### A survey of crystals that contain germanium for a chosen minimum direct gap

The aim is to identify one of 10 crystals that contain germanium with a minimum direct gap of 0.7 eV, accurate to 0.1 eV, and G0W0@PBE calculations in ABINIT are carried out candidate by candidate. The geometries entering these calculations stem from an earlier relaxation with r2SCAN.

The table below gives the mean atomic mass of each candidate, which is known beforehand.

| candidate | mean atomic mass (u) |
|---|---|
| SiGe (zinc blende) | 50.4 |
| SrAlGeH (P3m1) | 47.1 |
| Si3Ge (P-4m2) | 39.2 |
| GeSnO4 (Cmmm) | 42.6 |
| SiGe3 (P-4m2) | 61.5 |
| Si2GeSn (P-4m2) | 61.9 |
| Si3Ge2Sn (P3m1) | 58.0 |
| SiGeO4 (Cmmm) | 27.5 |
| TiGeO3 (Amm2) | 33.7 |
| CsGeBr3 (cubic perovskite) | 89.1 |

Among crystals that contain germanium, earlier results indicate that a higher mean atomic mass mostly goes together with a smaller minimum direct gap, which served as a guide in selecting the next candidate.

1. The first candidate is Si3Ge, whose minimum direct gap comes out as 1.1 eV.
2. Too high a result leads next to GeSnO4, whose mean atomic mass of 42.6 u is higher, and the calculation gives 2.6 eV.
3. Against expectation, GeSnO4 takes the search further from the target, showing that the mean atomic mass does not account for everything. As the result exceeds the target, the search turns to a crystal with a higher mean atomic mass, namely SiGe3 (61.5 u), and obtains 1.0 eV.
4. On a linear estimate from the two latest results, the target corresponds to a mean atomic mass of roughly 65.0 u, so Si2GeSn (61.9 u), the closest of those left, is calculated next and yields 0.7 eV.

As this result meets the target within the tolerance, this crystal is the one being looked for, and the search was complete after four runs.